The task is to find, among 13 crystals of three elements, one whose effective electron mass is 0.43 mₑ to within 0.03 mₑ. Each candidate is calculated separately with PBE in ABINIT 10.8.3. The structures used here come from an earlier relaxation with PBEsol. Earlier calculations give the band gap of each candidate, as listed in the table below.

```
candidate,structure,band gap (eV)
Al2HgS4,I-4,2.2
Al2SbAs,P-4m2,0.7
TiSiO4,Cmmm,1.2
Zn2SeS,P3m1,1.5
Al4As3P,P-43m,1.3
BPO4,I-4,7.5
GaBP2,P-4m2,0.3
Ca6SnO8,Fm-3m,3.3
SrWO4,I4_1/a,4.4
Tl4Au6S5,P31m,0.8
Al4AsP3,P-43m,1.3
KAlO2,Fd-3m,3.0
RbAlO2,Fd-3m,3.5
```

The choice is guided by earlier results for crystals of three elements, in which a larger band gap mostly comes with a larger effective electron mass. Our first choice is Al4As3P, and its effective electron mass is 0.30 mₑ. The result is below the target. We therefore turn to a crystal with a larger band gap, namely Al2HgS4 (2.2 eV), and obtain 0.26 mₑ. This runs against the rule of thumb: Al2HgS4 takes us further from the target. Other factors besides the band gap play a part, so the search goes on. To bring the value up, we pick a crystal whose band gap is larger: KAlO2, at 3.0 eV. The result is 0.44 mₑ. The search is therefore complete after three runs, and this crystal is the answer.